To find a crystal with a formation energy of -1.02 eV/atom, within 0.08 eV/atom, among 9 crystals of 5 elements, we calculate the formation energy of the candidates one by one, with LDA in Quantum ESPRESSO. For each candidate the volume per atom is known from earlier calculations, and the values are as follows.

| candidate | structure | volume per atom (Å³) |
|---|---|---|
| Cr2Ag6BrClO8 | P4mm | 14.9 |
| NaLiTaNbO6 | R3 | 10.9 |
| Cr2Cu6BrClO8 | P4mm | 11.7 |
| Sc2AlGa2InN6 | C2 | 10.1 |
| Cr2Au6BrClO8 | P4mm | 17.0 |
| K2SnBiAsS6 | P3 | 25.1 |
| Ba2GaInO4F2 | I4/mmm | 13.4 |
| SrCaTiPtO6 | I-4 | 11.3 |
| Y2Sc4AlInN8 | Fmmm | 11.5 |

Earlier results for crystals of 5 elements show that those with a larger volume per atom mostly have a higher formation energy, and this guides the choice. The search begins with SrCaTiPtO6, whose formation energy turns out to be -2.73 eV/atom. We are below the target, so we move to a larger volume per atom and take Cr2Au6BrClO8 (17.0 Å³). The result is -0.66 eV/atom. A straight line through the last two results puts the target at a volume per atom of about 16.0 Å³. Of the remaining candidates, Cr2Ag6BrClO8 comes nearest (14.9 Å³), and it gives -1.06 eV/atom. The search is complete after three runs, since this crystal meets the requirement.